Which of these 8 films that contain bismuth reaches a band gap of 2.5 eV (within 0.1 eV)? We check one candidate after another with PBEsol calculations in GPAW 26.7.0.

Here is the mean nearest-neighbour distance of each candidate, taken from earlier calculations.

| candidate | crystal structure | film | mean nearest-neighbour distance (Å) |
|---|---|---|---|
| NbVBi2O8(100) | I-4m2 | 11.1 Å | 1.863 |
| TaBiTe4(100) | Pmn2_1 | 7.8 Å | 2.707 |
| In2BiP(11-20) | R3m | 8.8 Å | 2.631 |
| CsBiF6(11-20) | R-3 | 8.0 Å | 2.140 |
| SnBi(11-20) | – | 9 Å, Sn at the surface | 3.046 |
| CuAuSnBi(11-20) | P3m1 | 4.4 Å | 2.581 |
| TlBiCl4(010) | Cmmm | 20.2 Å | 2.767 |
| B3BiSbAs(11-20) | P3m1 | 3.7 Å | 2.094 |

Among films that contain bismuth, a larger mean nearest-neighbour distance has mostly gone together with a smaller band gap in earlier results, which helps guide the choice here.

First up is In2BiP(11-20), with a band gap of 0.6 eV. Since that falls short, we go for a smaller mean nearest-neighbour distance. B3BiSbAs(11-20), with a mean nearest-neighbour distance of 2.094 Å, gives 0.9 eV. Too low, so the next candidate should have a smaller mean nearest-neighbour distance. We take NbVBi2O8(100) (1.863 Å) and get 2.5 eV. The result falls inside the tolerance, so this crystal is the one we were after.